### On the number of layers required for a given energy above the bulk of WTeS (R3m)

The question considered here is which number of layers gives WTeS (R3m) an energy above the bulk of 0.428 J/m², to within 0.006 J/m². It is answered with LDA calculations carried out in SIESTA 5.4.2. The set of settings at which calculations were possible is limited to 1, 2, 3 and 4 layers.

The starting point is 4 layers, for which the calculation returns 0.555 J/m². A value that is too high at an extreme setting leaves only one direction open. Accordingly, 2 layers was examined next, and it gave 0.494 J/m². The value approached the target without reaching it, so the setting is taken further, to 1 layer, where the result is 0.427 J/m². The result is therefore within the tolerance, and the search concludes.